For MgB2 (P6/mmm), the mean nearest-neighbour distance depends on the pressure. Runs with PBE in GPAW are used to find where it equals 1.982 Å, within 0.002 Å. The settings open to calculation are 0, 3, 6 and 9 GPa.

The search starts at 0 GPa, where the value is 2.017 Å. The current value is too high. Since pressure usually brings the atoms closer together, the setting should move accordingly. The next run uses 3 GPa. Its value is 2.004 Å. The last two runs define a straight line. It meets the target at roughly 8.1 GPa, so the next run is at 9 GPa. The value is 1.982 Å. The result falls within the tolerance around the target. The search is complete after three runs.

The complete sequence of runs is given in the table that follows. Each row corresponds to one run, in chronological order.

```
pressure (GPa)  mean nearest-neighbour distance (Å)
0                                             2.017
3                                             2.004
9                                             1.982
```